# Target minimum direct gap of P (R-3m): scan over pressure

The question was at which pressure the minimum direct gap of P (R-3m) would come to 2.5 eV, with a tolerance of 0.2 eV. Calculations with DD-r2SCANH in VASP were used to answer it. The crystal structures had been relaxed beforehand with HSE06+D3. Runs were limited to 0, 2, 4 and 6 GPa, and the answer was sought among these settings only.

The search began with a run at 0 GPa and a result of 5.0 eV. The opening run sat at one end of the range of settings, and its result was too high. That left settings on one side only, and the run at 4 GPa that followed gave 2.5 eV. With 2.5 eV at 4 GPa, the target of 2.5 eV was met, after two runs.